This section asks one question. What biaxial strain in the (10-10) plane gives Sc (hcp) a density of states near the Fermi level of 2.166 states/eV per atom, within 0.006 states/eV per atom? Runs with rVV10 in Quantum ESPRESSO settle it. All structures were first relaxed with r2SCAN. The calculations here used those structures. Only the settings 0, +0.75, +1.5 and +2.25 % are available for runs.

At 0 %, the first run yields 2.038 states/eV per atom. The search started from an extreme setting. That run gave a value that was too low. All remaining settings therefore lie on one side. The next choice was +0.75 %, which gave 2.077 states/eV per atom. A linear estimate from the last two runs points to about +2.46 %. We run the closest setting, +2.25 %, and get 2.163 states/eV per atom. This is close enough to the target of 2.166 states/eV per atom. The search stops here.